The task is to find the strain along [001] under uniaxial stress at which the band gap of B4AsP3 (I-42m) reaches 1.73 eV, within 0.03 eV. Calculations with DD-RSH-CAM in VASP answer it. All structures had first been relaxed with PBEsol. Settings are fixed in advance. They are -3, -2, -1 and 0 %, and runs are possible at these only.

At 0 %, the first calculation gives 1.88 eV. Run one sat at the edge of the available settings. It came out too high. The remaining candidates all lie on one side. Next is −2 %. Its value is 1.51 eV. The last two runs suggest, on a straight line, a setting of about −0.8 %. The nearest available one is −1 %. At −1 %, the value is 1.72 eV. This is within the tolerance. The search ends.

The following table gathers every run from the text. Each appears in the order it was made.

```
strain (%)  band gap (eV)
0                    1.88
−2                   1.51
−1                   1.72
```